# Screening crystals that contain yttrium for a target effective electron mass

This entry records a search among 12 crystals that contain yttrium for one with an effective electron mass of 0.240 mₑ, within 0.050 mₑ. Candidates are calculated one after another with r2SCAN, using VASP 6.6.1. Earlier calculations give the following band gap for the candidates:

<table>
<tr><th>candidate</th><th>structure</th><th>band gap (eV)</th></tr>
<tr><td>YInO3</td><td>Pm</td><td>2.6</td></tr>
<tr><td>YAlIn2N4</td><td>Pmm2</td><td>0.7</td></tr>
<tr><td>YTaO4</td><td>P2/c</td><td>4.5</td></tr>
<tr><td>Y2Sc3Al2InN8</td><td>Pmm2</td><td>1.1</td></tr>
<tr><td>NaYSn2O6</td><td>P4/mmm</td><td>2.5</td></tr>
<tr><td>YSc2GaN4</td><td>Cmmm</td><td>0.9</td></tr>
<tr><td>Ba4Y2ScInSe10</td><td>Cm</td><td>1.9</td></tr>
<tr><td>KYS2</td><td>R-3m</td><td>2.8</td></tr>
<tr><td>Y2O3</td><td>P2_1/m</td><td>3.3</td></tr>
<tr><td>LuYSc2Ta4O16</td><td>C2</td><td>4.3</td></tr>
<tr><td>YSc2In2N5</td><td>C2/c</td><td>1.9</td></tr>
<tr><td>Lu2YAlO6</td><td>R-3</td><td>4.6</td></tr>
</table>

The choice is guided by earlier results for crystals that contain yttrium: in these, the effective electron mass is mostly larger where the band gap is larger. First, YInO3 is calculated: 0.353 mₑ. Too high, so NaYSn2O6 is chosen next for its smaller band gap of 2.5 eV. Its result is 0.261 mₑ. This crystal is therefore the one that was looked for, and no further candidates need checking.